# Matching a required change in volume per atom among point defects in crystals that contain arsenic

Among 10 point defects in crystals that contain arsenic, which one reaches a change in volume per atom of 1.766 % within 0.100 %? LDA calculations in GPAW test one candidate at a time.

The following table lists the distance to the site's neighbours for every candidate, taken from earlier calculations.

```
candidate   crystal structure                                                              defect  mean distance to neighbours (Å)
Cd2AsBr                   R3m                                          Ga-doped, cell of 28 atoms                             2.39
Ga2AsBr                   R3m                     25% S, −0.5% biaxial strain in the (0001) plane                             2.41
Ta2AsP                   Imm2                                                              25% Hf                             2.59
Al4As3P                  Amm2                                          Te-doped, cell of 32 atoms                             2.67
GaInAs2                 P-4m2                                          Si-doped, cell of 32 atoms                             2.45
AlGaIn2As4               Pmm2                                          Sn-doped, cell of 32 atoms                             2.65
Ga4As3P                 P-43m                                          Si-doped, cell of 32 atoms                             2.38
Al3AsP2                 I-4m2                                          Ge-doped, cell of 30 atoms                             2.38
AlGa3As2P2                 Pm                   16.7% Si, +1.6% biaxial strain in the (001) plane                             2.34
AlGaSbAs                 P3m1  Se-doped, −2% biaxial strain in the (0001) plane, cell of 36 atoms                             2.52
```

For point defects in crystals that contain arsenic, earlier results link a larger distance to the site's neighbours to a larger change in volume per atom in most cases. The choice of the next candidate follows this trend.

The search starts with Ga2AsBr with 25% S, which gives -4.587 %.

The value is too low. With a larger distance to the site's neighbours of 2.67 Å, Te-doped Al4As3P is next and gives 1.746 %.

The result lies within the tolerance, so this crystal is the one sought. The search took two runs.